# Screening crystals that contain arsenic for a chosen elastic constant C12

Let us find, among 9 crystals that contain arsenic, one whose elastic constant C12 is 33.0 GPa within 1.0 GPa. We calculate the candidates one by one with SevenNet-l3i5 in SevenNet.

Here is the volume per atom of each candidate, taken from earlier calculations.

| candidate | structure | volume per atom (Å³) |
|---|---|---|
| Eu2Sc2As2C | P-6m2 | 23.8 |
| Ga6As5P | P3m1 | 23.2 |
| Na2LiAsO4 | P-6m2 | 12.1 |
| In5As2P3 | R3m | 27.7 |
| SrCa2As2 | P-3m1 | 31.2 |
| Al4GaAs5 | R3m | 23.7 |
| MgBeGe2As4 | I-4 | 22.9 |
| In5As4P | R3m | 29.0 |
| In5Sb4As | R3m | 35.2 |

Among crystals that contain arsenic, a larger volume per atom has mostly gone with a lower elastic constant C12 in earlier results, which tells us where to look.

1. We start with In5As2P3, which gives 35.5 GPa.
2. Too high a result points to a larger volume per atom, and In5As4P, at 29.0 Å³, is calculated next, yielding 34.5 GPa.
3. Since the result exceeds the target, the next candidate has a larger volume per atom. This is SrCa2As2 (31.2 Å³), which gives 33.2 GPa.

So this crystal is the one we were looking for.